Search log for CrBi2Te2S2 (single layer): which biaxial strain in its plane gives a film height of 9.63 Å, with a tolerance of 0.03 Å? Each point is a PBE calculation in VASP. We can run at 0, +1.5, +3 and +4.5 %, with nothing in between.

At +1.5 %, the first calculation returns 9.97 Å. The value lies above the target. Since one run cannot tell which direction helps, a second is made at +4.5 %, with 9.62 Å. Close enough to 9.63 Å. Done after two runs. Exactly 9.63 Å would correspond to about +4.41 %, interpolated between runs.